**Tuning the lattice parameter b of GaSe (R3m) by share of Se replaced by S**

For GaSe (R3m), the share of Se replaced by S is sought at which the lattice parameter b equals 3.738 Å to within 0.009 Å. The calculations employ LDA and were run in CP2K. Only the settings 0, 25, 50, 75 and 100 % are open to calculation in the present work.

The initial run was made at 50 % and produced 3.638 Å.

This value is too low, and a single run does not show in which direction to proceed. A second run was therefore made at 75 %, giving 3.591 Å.

The last step went in the wrong direction, so the next run was made on the other side, at 0 %. It gave 3.732 Å.

This lies within the tolerance of the target, and the search is concluded after three runs.